At which strain along [001] under uniaxial stress does the density of TiWSi2 (Pmc2_1) reach 8.469 g/cm³, within 0.005 g/cm³? Calculations with PBEsol in VASP answer this question. Runs are restricted to -2, -1, 0, +1 and +2 %, and no intermediate settings can be computed.

Starting at 0 %, the calculation yields 8.442 g/cm³.

It is known that stretching a crystal usually lowers its density. As the current value is too low, the next setting is -2 %, and it gives 8.499 g/cm³.

A straight line through the last two runs reaches the target at about -0.9 %. The nearest available setting is -1 %, which gives 8.470 g/cm³.

Since the result falls within the tolerance of the target, the search ends.